This search covers 13 crystals of space group P3m1. The aim is an elastic constant C33 of 61 GPa, with a tolerance of 10 GPa, and the elastic constant C33 is computed with PBE in VASP for one candidate at a time. The table below lists the mean nearest-neighbour distance of each candidate, taken from earlier calculations.

| candidate | mean nearest-neighbour distance (Å) |
|---|---|
| LaYS3 | 2.794 |
| HgCdTe2 | 2.874 |
| MnZnSO | 2.114 |
| ZrWN | 2.177 |
| K2Sn2SbP | 3.013 |
| MgCdSeS | 2.553 |
| Zn2CdHg3S6 | 2.470 |
| LiAgCl2 | 2.442 |
| ZnCd2Te2Se | 2.672 |
| YScGaN3 | 2.265 |
| AlIn5P6 | 2.524 |
| Al3PN2 | 1.978 |
| MgCd2SeS2 | 2.550 |

Within crystals of space group P3m1, earlier results link a larger mean nearest-neighbour distance to a lower elastic constant C33 in most cases. This relation shapes the choice of candidates.

1. We started with ZnCd2Te2Se, which gives 73 GPa.
2. That is too high, so the next candidate should have a larger mean nearest-neighbour distance. We chose HgCdTe2, whose mean nearest-neighbour distance is 2.874 Å, and it gives 62 GPa.

This crystal is the one we were looking for, so the search stops here.